Picking a crystal by its band gap from crystals of space group Cm

Among 12 crystals of space group Cm, which one has a band gap of 3.02 eV, within 0.10 eV? I find out with PBEsol calculations in GPAW, one crystal at a time.

Earlier calculations give the formation energy for each candidate, as listed here.

```
candidate       formation energy (eV/atom)
Si3Ge4Sn3                           0.0789
In6Sb2AsP3                         -0.1331
Mg2Al3InO8                         -2.6482
Cs4As3Cl3                          -1.0767
ZnCdSi2O6                          -2.0081
NbVN2                              -1.2953
Si11Ge3C2                           0.2178
Ta3NbO10                           -2.8128
Ba2ZrHf3Sn2O12                     -2.9527
ZrGePb2N4                          -0.3051
AlGa2Au3Te6                        -0.1522
K4AgAuBiSb                         -0.3972
```

I choose the candidates using a trend from earlier results: among crystals of space group Cm, the band gap is mostly smaller where the formation energy is higher.

1. For Cs4As3Cl3, the first candidate, I get a band gap of 0.46 eV.
2. Too low. The next candidate should have a lower formation energy, so I pick Ba2ZrHf3Sn2O12 (-2.9527 eV/atom), which gives 3.07 eV.

This is the crystal I was after, which ends the search.